## Tuning the band gap of Cu2O (Pn-3m) by isotropic strain

The aim was to find the isotropic strain that brings the band gap of Cu2O (Pn-3m) to 0.51 eV, within 0.01 eV. I calculated it with r2SCAN in the unnamed code. The answer has to come from runs at 0, +4.88, +5.16 and +5.55 %, as I cannot run at any other setting.

I started at 0 %, which gives 0.79 eV.

My first run used a setting at one end of the range, and its value came out too high. That leaves only the settings on one side, so I ran +4.88 % next. It gives 0.51 eV. The result meets the target of 0.51 eV within the tolerance, so the search ends after two runs.